Matching a prescribed bulk modulus within crystals that contain iron

Calculations with MEAM in LAMMPS 22 Jul 2025, carried out for one candidate at a time, are used to find which of 12 crystals that contain iron has a bulk modulus of 197.83 GPa within 0.90 GPa. The table below lists the volume per atom of each candidate, taken from earlier calculations.

```
candidate   structure  volume per atom (Å³)
MnFeNi6          Pmm2                  11.3
Mn2Fe4CoNi       Pmmm                  11.7
FeCo7Ni8         Fmmm                  11.1
MnFeCo6          Pmm2                  11.2
Fe4Ni          I4/mmm                  11.7
Mn2Fe3Co3        Pmmm                  11.5
Fe4CoNi3         P4mm                  11.4
FePd3          I4/mmm                  14.2
CrFeNi2          P4mm                  11.5
MnFeCoNi5        Pmm2                  11.3
Fe3CoNi          Fmm2                  11.5
MnFe2Co2         Fmmm                  11.6
```

Earlier calculations on crystals that contain iron indicate that volume per atom and bulk modulus mostly move in opposite directions: a larger volume per atom usually accompanies a lower bulk modulus. The candidates are chosen accordingly.

The search begins with Fe4Ni, whose bulk modulus comes out as 170.63 GPa. Since the result is too low, FeCo7Ni8 is chosen next for its smaller volume per atom (11.1 Å³). Its calculation yields 205.06 GPa. The last two results, taken on a straight line, point to a volume per atom of about 11.2 Å³. The closest remaining crystal, MnFeCo6 with 11.2 Å³, gives 197.33 GPa. This crystal is therefore the one sought, and the search ends.